To find the pressure at which LiScF4 (R-3m) had a lattice parameter c of 16.53 Å, within 0.05 Å, a series of PET-OMat-S calculations was run in UPET. The calculations were restricted to the settings 0, 2.5, 5 and 7.5 GPa, and no other values were accessible.

The first value obtained, at 0 GPa, was 17.28 Å.
The result up to this point had been too high. As pressure usually shortens the lattice parameters, 2.5 GPa lay on the side that should correct this, and it gave 16.86 Å.
Drawing a straight line through the last two results placed the target near 4.5 GPa. The closest setting available was 5 GPa, and it gave 16.51 Å.
The search was therefore finished, having reached 16.53 Å within the tolerance.